The search ran over 16 crystals that contain iron, looking for a density of 7.0 g/cm³ within 0.3 g/cm³. Candidates were calculated one after another with PET-OMat-S in UPET. The table below gave the mean atomic mass of each candidate, known before the search started.

```
candidate            mean atomic mass (u)
FeNi3B4 (Pm)                         34.4
Li2FeCoO4 (C2/m)                     24.1
Cr3FeAs4 (P2/m)                      63.9
FeNi4Pd2Pt (Pmm2)                    87.3
AlFeBi2O6 (P4/mmm)                   59.7
CrFeIr4Ge2 (R-3m)                   127.7
ZnFeNi2 (Pmmm)                       59.7
In5Fe6Pb (Immm)                      93.0
MnFe2Co (Cmmm)                       56.4
Fe2Co3Pd3 (P-4m2)                    76.0
Fe2Co3Ni2Pd (Pmm2)                   64.0
Fe6AuPt (P4/mmm)                     90.9
Fe3CoPt3 (Cm)                       116.0
MnFeCo3Pd3 (Amm2)                    75.9
NdFeCuSi3 (P-6m2)                    58.0
Lu2Fe3NiB4C2 (C222)                  53.6
```

The choice was guided by earlier results for crystals that contain iron, where those with a higher mean atomic mass mostly also had a higher density.

1. We started with Fe3CoPt3, which gave 14.2 g/cm³.
2. With the result above the target, we chose FeNi3B4, which had a lower mean atomic mass at 34.4 u, and got 7.2 g/cm³.

So this was the crystal we had been looking for.